At which biaxial strain in the (001) plane does the density of MgCu2O3 (Pmmn) come to 5.469 g/cm³, within 0.020 g/cm³? Calculations with PBEsol in VASP 6.6.1 answer this. Only the settings -3, -1.5, 0, +1.5 and +3 % can be used for the calculations.

A first run at −3 % gives 5.706 g/cm³. So far the result is too high. It is known that stretching a crystal usually lowers its density, and this points to 0 % as the next setting. That run gives 5.558 g/cm³. The straight line through the last two points crosses the target at about +1.8 %. Running at +1.5 %, the closest available setting, gives 5.468 g/cm³. This is within the tolerance, so the search ends here after three runs.